**Pressure as a means of setting the volume per atom of V2Se2S (P-3m1)**

The aim is to find the pressure that brings the volume per atom of V2Se2S (P-3m1) to 17.6 Å³ with a tolerance of 0.1 Å³. Calculations are carried out at the PBE+D3(BJ) level in VASP 6.6.1. The settings considered here are limited to 0, 1, 3 and 4 GPa.

Starting at 4 GPa, we obtain 17.4 Å³.

The result to date is too low. It is established that pressure lowers the volume per atom, so the search continues with 3 GPa, for which a value of 17.6 Å³ is obtained.

The target is reproduced within the tolerance, and the search terminates at this point.